Target: a minimum direct gap of 2.113 eV for Li2CdSiTe4 (I-4), within 0.004 eV, set by shear strain between [100] and [001]. Runs use r2SCAN in the unnamed code. The choice of setting is restricted to 0, +2.25, +4.5 and +6.75 %.

At +6.75 %, the first result is 2.031 eV. With the first run at an extreme setting giving too low a value, the search can continue on one side only. It continues with +2.25 %, which gives 2.104 eV. The change went the right way but not far enough. At 0 %, further on, the result is 2.114 eV. This meets the target within the tolerance, and no further runs are needed.